We determine the share of Ta replaced by Hf at which Ta3Si2Ge4 (C222) has a density of 10.52 g/cm³. The tolerance is 0.06 g/cm³. Calculations use PBEsol as implemented in GPAW. Calculations are available only at 0, 33.3, 66.7 and 100 %.

The first run, at 100 %, gives 9.68 g/cm³.

The first run used a setting at one end of the range and gave a value that is too low. Only settings on one side remain. The next run therefore uses 66.7 %, which gives 10.04 g/cm³.

The last two runs define a straight line. This line meets the target at about 22 %. We use 33.3 %, the nearest available setting, and obtain 10.38 g/cm³.

We are moving in the right direction. The step was too small, so we try 0 %. The result is 10.69 g/cm³.

Settings 0 % and 33.3 % are adjacent, and their results enclose the target of 10.52 g/cm³. Neither is within the tolerance. The search therefore ends without a match. The nearest result is 10.38 g/cm³, obtained with 33.3 %. Interpolation suggests about 18 %.